Screening crystals of three elements for a target density

Using MACE 0.3.16 with MACE-MPA-0+D3(BJ), we calculate the density of 15 crystals of three elements, one at a time, until one reaches 6.94 g/cm³ within 0.20 g/cm³.

The candidates and their known mean atomic mass are as follows.

| candidate | mean atomic mass (u) |
|---|---|
| HfSeS (P3m1) | 96.51 |
| LaTaO4 (Cmc2_1) | 63.98 |
| AlGa3O6 (R3) | 33.21 |
| Cu2ICl (P4mm) | 72.36 |
| NbVO5 (C2/m) | 31.98 |
| Cs2SeBr6 (Fm-3m) | 91.58 |
| AlPO4 (P3_121) | 20.33 |
| AlB5N6 (R32) | 13.76 |
| Al2SbAs (R3m) | 62.66 |
| ZnHg4Te5 (I-4m2) | 150.57 |
| CdHgS2 (Ima2) | 94.28 |
| Na5Br2Cl3 (C2/m) | 38.11 |
| Si2GeO6 (C2) | 24.98 |
| Cd4HgS5 (Cm) | 81.05 |
| AlInS3 (R32) | 47.60 |

Among crystals of three elements, a higher mean atomic mass has mostly gone with a higher density in earlier results. We use this to pick candidates.

We start with Al2SbAs, which gives 4.08 g/cm³.

The result is below the target. Next is HfSeS, with a higher mean atomic mass of 96.51 u, giving 7.05 g/cm³.

That matches the target of 6.94 g/cm³, so this is the crystal sought.